Which biaxial strain in the (001) plane brings the mean nearest-neighbour distance of AlNi (CsCl type) to 2.514 Å, within 0.001 Å? Calculations with PBE in VASP 6.6.1 can answer this. Calculations can only be run at the following settings: 0, +0.75, +1.5 and +2.25 %.

At 0 %, the calculation gives 2.505 Å. At this point the result is too low. It is known that stretching a crystal usually moves its atoms apart, so the search moves to +0.75 %. This gives 2.508 Å. Linearly, the target would be reached at about +2.25 %. The nearest setting available is +2.25 %, and it yields 2.522 Å. Drawing a straight line through the two most recent points puts the target near +1.39 %, so the next run is at +1.5 %, the closest setting available, and it yields 2.514 Å. This meets the target within the tolerance. The search is complete after four runs.